Search over 10 crystals of space group P-3m1 for a minimum direct gap of 1.0 eV within 0.1 eV. Method: r2SCAN+D3(BJ) in VASP 6.6.1, one candidate per run.

Each candidate's mean nearest-neighbour distance, taken from earlier calculations, is listed below.

\begin{tabular}{lr}
\hline
candidate & mean nearest-neighbour distance (Å) \\
\hline
BeTe & 2.45 \\
ZrSnSe4 & 2.70 \\
Bi4P2Se3 & 2.85 \\
Al2SeS & 2.37 \\
AsS & 2.51 \\
WMoSe2S2 & 2.45 \\
Bi4As2Se3 & 2.89 \\
In4SeS3 & 2.55 \\
Mg3P2 & 2.56 \\
Bi4Sb2Se3 & 2.97 \\
\hline
\end{tabular}

For crystals of space group P-3m1, earlier results link a larger mean nearest-neighbour distance mostly to a smaller minimum direct gap. The next candidate is picked accordingly. The first candidate is Bi4As2Se3, with a minimum direct gap of 0.5 eV. The result is too low. Bi4P2Se3, with the smaller mean nearest-neighbour distance of 2.85 Å, follows and gives 0.5 eV. Below the target, so a smaller mean nearest-neighbour distance is needed: ZrSnSe4, at 2.70 Å, gives 1.3 eV. The search closes without a find. Between 2.70 Å and 2.85 Å, where the results and the guiding rule put the mean nearest-neighbour distance of the wanted crystal, there is no untried candidate. Of all results, the one for ZrSnSe4 came closest, at 1.3 eV.